Out of 12 point defects in crystals that contain zinc, I looked for one with a substitution energy of 3.219 eV, within 0.100 eV. Each candidate was calculated in turn using MACE-MPA-0+D3(BJ) in MACE.

The following table shows the change in volume per atom of each candidate, which was obtained in earlier calculations.

```
candidate	crystal structure	defect	change in volume (%)
ZnF2	rutile	Cu-doped, cell of 24 atoms	-0.4
ZnCdSeS	Pmm2	As-doped, cell of 32 atoms	0.9
MgZnCd2Te4	I-4	Cu-doped, cell of 32 atoms	-1.2
Cu2ZnSnS4	I-42m	Ga-doped, cell of 32 atoms	-1.6
LiNbZnO4	P4_122	Ti-doped, cell of 28 atoms	-1.4
Zn2HgSeS2	P3m1	P-doped, cell of 36 atoms	-1.2
Zn2SiO4	I-42d	Sb-doped, cell of 28 atoms	4.0
MgZnSeS	P3m1	Te-doped, cell of 36 atoms	1.2
TiZnO3	C2/m	In-doped, cell of 30 atoms	1.9
Zn2CdTeS2	P3m1	Sb-doped, cell of 36 atoms	1.3
Mg3ZnO4	P4/mmm	Cu-doped, cell of 32 atoms	-0.2
ZnS	R3m	Sb-doped, cell of 24 atoms	2.7
```

In earlier results for point defects in crystals that contain zinc, the change in volume per atom and the substitution energy mostly rise together, with a larger change in volume per atom going with a higher substitution energy, and this guided the choice.

The first candidate is Cu-doped Mg3ZnO4, and its substitution energy comes out as 1.838 eV.

Since the result is too low, I moved to Te-doped MgZnSeS, whose change in volume per atom is larger at 1.2 %, and this gives 0.807 eV.

Contrary to the rule of thumb, Te-doped MgZnSeS is further from the target, so other factors besides the change in volume per atom must play a part. The search continues. Since the result is too low, I moved to Sb-doped Zn2SiO4, whose change in volume per atom is larger at 4.0 %, and this gives 5.616 eV.

A linear estimate based on the last two results suggests a change in volume per atom of about 2.6 %. Of the remaining crystals, Sb-doped ZnS (2.7 %) lies nearest to this, and its result is 3.170 eV.

As this falls within the tolerance, this crystal is the one sought, and no further crystals were examined.